The aim is to find the biaxial strain in the (0001) plane that brings the strain normal to the plane of FeSe (NiAs type) to −1.0 %, to within 0.2 %. Each run is a calculation with PET-OMat-S in UPET. Calculations are available only at -1.5, -0.75, +0.75 and +1.5 %.

The first run, at −1.5 %, gives 2.4 %.
The value found up to this point is too high. A crystal that is stretched in a plane usually gets thinner across it, so the search moves to +0.75 %, where the result is −0.7 %.
The direction was right, but the step was too short. A run at +1.5 %, further along, gives −1.5 %.
Neither +0.75 % nor +1.5 % gives a result within the tolerance, even though they are neighbours and the target of −1.0 % lies between their results. The closer one is +0.75 %, at −0.7 %. A straight-line estimate puts the target at about +1.03 %.